The question here is at which biaxial strain in the (001) plane the mean nearest-neighbour distance of C (diamond) reaches 1.5580 Å, within 0.0010 Å. It is answered with CHGNet 0.3.0+D3(BJ) calculations in the chgnet package. For this question the available runs cover -1.5, 0, +1.5 and +3 % only.

The search begins at 0 %, where the result is 1.5385 Å.

The value so far is too low, and since stretching a crystal usually moves its atoms apart, the next setting to try is +3 %, which gives 1.5574 Å. The value is close enough to the target of 1.5580 Å, which ends the search after two runs.